Which of 12 crystals of space group C2/m has a mean nearest-neighbour distance of 2.6397 Å, within 0.0300 Å? We calculated the mean nearest-neighbour distance with LDA in SIESTA 5.4.2, one candidate at a time. The table gives the mean atomic mass, known beforehand for all candidates.

```
candidate   mean atomic mass (u)
MgZnO2                     30.42
Ag2SnPbS4                  83.74
V3Se4                      66.96
GaSbS3                     57.53
Ge3Sn4                     98.96
SnPb4Te3S2                139.44
Ti2NbSe6                   73.61
NbW4                      165.65
Co3Se4                     70.38
YSc3In2N6                  44.79
Nb2WMo2                   112.31
TaNbP2                     83.95
```

For crystals of space group C2/m, earlier results show that the mean nearest-neighbour distance is mostly larger where the mean atomic mass is higher. The search made use of this.

The first calculation, for MgZnO2, gives 2.0839 Å. The value is too low. The next candidate, Nb2WMo2, has a higher mean atomic mass of 112.31 u and gives 2.7085 Å. A straight line through the last two results puts the target at a mean atomic mass of about 103.29 u. Of the remaining candidates, Ge3Sn4 comes nearest (98.96 u). It gives 2.8765 Å. Ge3Sn4 does not follow the rule of thumb, since its result lies further from the target. The mean atomic mass is not the only factor. To lower the result, we chose V3Se4, whose mean atomic mass is lower (66.96 u). This gives 2.4627 Å. A linear estimate places the target near a mean atomic mass of 80.65 u. The closest remaining candidate is Ag2SnPbS4, with 83.74 u, which gives 2.6576 Å. The result is within the tolerance, so the search ends with this crystal after five runs.